Searching among crystals of space group C2/c for a crystal with a chosen band gap

Among 12 crystals of space group C2/c, one with a band gap of 1.97 eV within 0.10 eV is sought. The calculations use PBEsol in VASP 6.6.1, one candidate at a time.

From earlier calculations, volume per atom is already known for each candidate:

```
candidate  volume per atom (Å³)
Co2Pd                      11.9
Pb2TeSe5                   28.1
Li2ZrO3                    10.0
YAl2N3                     10.6
Mg3Al2N4                   10.8
GdNbSe4                    24.1
BaCaPdO3                   15.1
NiSi                       11.2
NaGaGe2O6                  11.5
NaSi                       23.0
NaNiTe2                    25.0
Pb2TeS5                    24.8
```

For crystals of space group C2/c, earlier results indicate that band gap mostly falls where volume per atom is larger. The search uses this to pick candidates.

The first candidate is NaGaGe2O6, with a band gap of 2.83 eV. Too high. Next is BaCaPdO3, whose volume per atom of 15.1 Å³ is larger, with a result of 0.00 eV. Joining the last two results by a straight line gives a volume per atom of about 12.6 Å³. Co2Pd, with 11.9 Å³, is nearest among those left and yields 0.00 eV. Closest so far is NaGaGe2O6, at 2.83 eV. Based on the results and the search rule, the wanted volume per atom lies between 11.5 Å³ and 11.9 Å³, but none of the candidates still untried falls there. The search is therefore closed without a match.